# Search among crystals of space group P4/mmm for a target density

Among 14 crystals of space group P4/mmm, the search looks for a density of 3.2 g/cm³, allowing 0.2 g/cm³. Each candidate is calculated separately with PET-OMAD-S in UPET. Known beforehand for all candidates is the mean atomic mass, given here:

```
candidate  mean atomic mass (u)
BaCaS2                       60
In2TeS                       97
CsRbH2                       55
Sc2SbAs                      72
KYNb2O6                      41
Al2Ir                        82
Al5Sb4As                     70
AlIn3                        93
Al2PN                        25
TiNbRu6                      93
Al2CuRu                      55
KSn2PCl6                     52
Li2ClF                       17
AlGaBi2                     129
```

Previous results on crystals of space group P4/mmm indicate that the density is mostly higher when the mean atomic mass is higher. This trend directs the search.

The first candidate is TiNbRu6. Its density comes out as 11.1 g/cm³.

The value is too high. The candidate Li2ClF has a lower mean atomic mass, 17 u, and its result is 2.2 g/cm³.

Fitting a straight line to the last two points places the target near a mean atomic mass of 26 u. Al2PN, with 25 u, is nearest among those left and yields 3.3 g/cm³.

The target is met by Al2PN, at 3.3 g/cm³, after three runs.